The aim is to find the biaxial strain in the (010) plane at which Ga4GeO8 (C2/m) has a strain normal to the plane of 0.7 %, to within 0.1 %. I use PBEsol in VASP. I can run calculations only at the following settings: -2, -1, +1 and +2 %.

Starting at +2 %, I get -1.2 %.

My current result is too low, and a crystal that is stretched in a plane usually gets thinner across it. I therefore chose +1 % and obtained -0.6 %.

The linear estimate from the last two runs is about -1.2 %. I run the closest setting, -1 %, and get 0.6 %.

It matches the target of 0.7 % within the tolerance. Search complete.